# Which strain along [010] under uniaxial stress gives MoB (Cmcm) the wanted transverse strain

This search looks for the strain along [010] under uniaxial stress at which the transverse strain of MoB (Cmcm) comes to 0.3 %, within 0.1 %, using HSE06 in the unnamed code. The search is limited to the settings -1.6, -0.8, +0.8 and +1.6 %.

The search begins at +1.6 %, with a result of −0.4 %.

The current result is too low, and a crystal that is stretched in one direction usually shrinks across it. The next run therefore uses −0.8 % and yields 0.2 %. The result matches the target of 0.3 % within the tolerance, and the search stops after two runs.